## A search by work function among films that contain silicon

We search 11 films that contain silicon for one whose work function equals 4.03 eV within 0.06 eV. Each candidate in turn gets a calculation with PBEsol in Quantum ESPRESSO. Earlier calculations provide the following values of the mean nearest-neighbour distance for the candidates.

```json
[
  {"candidate": "PtIrSiGe(010)", "crystal structure": "P2_1/m", "film": "7.2 Å", "mean nearest-neighbour distance (Å)": 2.37},
  {"candidate": "ScIrSi3(100)", "crystal structure": "I4mm", "film": "6.1 Å", "mean nearest-neighbour distance (Å)": 2.42},
  {"candidate": "Hf2TiTaSi4(100)", "crystal structure": "–", "film": "7 Å, Ta at the surface", "mean nearest-neighbour distance (Å)": 2.48},
  {"candidate": "ZrNiSi2(100)", "crystal structure": "Pmn2_1", "film": "3.8 Å", "mean nearest-neighbour distance (Å)": 2.40},
  {"candidate": "Pt2SiGe(010)", "crystal structure": "P2_1/m", "film": "7.3 Å", "mean nearest-neighbour distance (Å)": 2.39},
  {"candidate": "SrLa3Si4(001)", "crystal structure": "–", "film": "12 Å, Sr at the surface", "mean nearest-neighbour distance (Å)": 2.75},
  {"candidate": "CoNiSiGe(110)", "crystal structure": "Pmc2_1", "film": "8.4 Å", "mean nearest-neighbour distance (Å)": 2.25},
  {"candidate": "LaMn2Si2(101)", "crystal structure": "I4/mmm", "film": "3.7 Å", "mean nearest-neighbour distance (Å)": 2.47},
  {"candidate": "Hf2TiNbSi4(100)", "crystal structure": "–", "film": "7 Å, Nb at the surface", "mean nearest-neighbour distance (Å)": 2.48},
  {"candidate": "NiSi(100)", "crystal structure": "Pnma", "film": "10.2 Å", "mean nearest-neighbour distance (Å)": 2.26},
  {"candidate": "Nb3Al4W3Si8(001)", "crystal structure": "–", "film": "12 Å, Al at the surface", "mean nearest-neighbour distance (Å)": 2.62}
]
```

To choose among the candidates, the search uses what earlier results show for films that contain silicon, namely that a larger mean nearest-neighbour distance mostly comes with a smaller work function.

The first candidate, CoNiSiGe(110), gives 4.56 eV.

This is too high, so the next candidate has a larger mean nearest-neighbour distance: PtIrSiGe(010), with 2.37 Å. It gives 4.84 eV.

The value for PtIrSiGe(010) moves the wrong way. Clearly the mean nearest-neighbour distance is not all that counts. A larger mean nearest-neighbour distance should bring the value down, so we try Nb3Al4W3Si8(001) (2.62 Å) and find 3.30 eV.

Since the value is too low, we choose LaMn2Si2(101), with a smaller mean nearest-neighbour distance of 2.47 Å. The calculation gives 4.74 eV.

Since the value is too high, we choose Hf2TiTaSi4(100), with a larger mean nearest-neighbour distance of 2.48 Å. The calculation gives 4.01 eV.

This value meets the target of 4.03 eV, so the search has found its crystal.